At which pressure does the lattice parameter a of KLaSn2O6 (P4/mmm) come to 4.010 Å, within 0.004 Å? This is determined with PBE in VASP. Calculations are available for 0, 2.5, 5, 7.5 and 10 GPa only.

At 0 GPa, the first run yields 4.098 Å. It is known that pressure usually shortens the lattice parameters. As the current value is too high, 5 GPa is run next and gives 4.052 Å.

A straight line through the last two runs reaches the target at about 9.6 GPa. The nearest available setting, 10 GPa, gives 4.012 Å. The target of 4.010 Å is met within the tolerance, and the search is stopped.